## Searching crystals that contain nitrogen for a target band gap

We look among 13 crystals that contain nitrogen for one with a band gap of 0.6 eV, to within 0.1 eV. Each candidate is calculated separately with LDA in SIESTA. Structural relaxation was done separately, with PBEsol, ahead of the calculations reported here. Each candidate's mean atomic mass is known beforehand and appears in the table below.

\begin{tabular}{lr}
\hline
candidate & mean atomic mass (u) \\
\hline
YScGaN3 (P3m1) & 40.93 \\
GaInN2 (Cm) & 53.14 \\
ZrWN (P4/nmm) & 96.36 \\
HfTiN2 (P4/mmm) & 63.59 \\
Nb6CN2 (P-31m) & 66.38 \\
Si5GeN8 (R-3m) & 23.22 \\
TaNb2VN4 (R-3m) & 59.22 \\
TaNbN2 (Imm2) & 75.47 \\
HfTi5N6 (P2/m) & 41.82 \\
Zr3Si3N8 (R3) & 33.57 \\
Hf3SiGe2N8 (C2/m) & 58.63 \\
Ga3AlN4 (P3m1) & 36.52 \\
Y2InN3 (C2/m) & 55.78 \\
\hline
\end{tabular}

For crystals that contain nitrogen, previous results indicate that the band gap mostly falls as the mean atomic mass rises: a higher mean atomic mass tends to mean a smaller band gap. The choice of candidate follows this trend.

The calculation for TaNb2VN4, our first candidate, returns 0.0 eV.

Since the value is too low, the next choice is HfTi5N6, whose mean atomic mass of 41.82 u is lower. It yields 0.0 eV.

Too low. We move to a crystal with a lower mean atomic mass, namely Zr3Si3N8 (33.57 u), which gives 2.3 eV.

A straight line through the last two results suggests a mean atomic mass near 39.67 u. YScGaN3, at 40.93 u, is the nearest remaining candidate and yields 0.7 eV.

This crystal falls within the tolerance of the target, so the search ends with it.